## Finding the pressure that gives Ge4Se3S (Pm) a target band gap

The band gap of Ge4Se3S (Pm) should come to 0.46 eV, within 0.02 eV. I search over the pressure, with LDA in GPAW. All structures had been relaxed with rev-vdW-DF2 first. I can only run the calculation at 0, 1, 2, 3 and 4 GPa.

At 0 GPa the result is 0.70 eV. Since the first run sat at an extreme setting and gave too high a value, only one direction is left to search. The next run used 2 GPa. It gave 0.46 eV. This result is within the tolerance, so no further runs are needed.